A search over share of S replaced by Se for the wanted mean nearest-neighbour distance of BaS (rock salt)

Here is the question. At which share of S replaced by Se does the mean nearest-neighbour distance of BaS (rock salt) reach 3.222 Å, within 0.005 Å? We answer it with PBEsol calculations in VASP 6.6.1. There are runs at 0, 25, 50, 75 and 100 %. Those are the only settings we can use.

First try: 0 %. That gives 3.166 Å. At the extreme setting used first, the computed value is too low. The remaining settings lie on a single side, and 50 % is taken next. It gives 3.223 Å. This is close enough to 3.222 Å. We are done, after two runs.